# Tuning Al2InAs3 (P3m1) to a set formation energy through the share of As replaced by P

Target: a formation energy of -0.4056 eV/atom for Al2InAs3 (P3m1), within 0.0050 eV/atom. The share of As replaced by P is varied. Runs use PBEsol in VASP. Runs are available only at 0, 33.3, 50, 83.3 and 100 %.

First run: 33.3 %, giving -0.3507 eV/atom. That is too high. One run does not show which way to go. A second run is made at 83.3 %. It gives -0.4028 eV/atom. This is within the tolerance. The search ends.